## Searching over strain along [0001] under uniaxial stress for a target volume per atom in GaBP2 (P3m1)

For GaBP2 (P3m1), we look for the strain along [0001] under uniaxial stress that gives a volume per atom of 15.78 Å³ (within 0.02 Å³). Calculations with PBE in Quantum ESPRESSO will tell us. Keep in mind that we cannot pick any setting we like. Runs exist for -2, -1, 0, +1 and +2 % and nothing else.

We begin with a run at 0 %. It returns 16.01 Å³. So far the value is too high. Since stretching a crystal usually gives it more volume, the search moves to −2 %. That run gives 15.79 Å³. This is close enough to the target of 15.78 Å³. We stop here.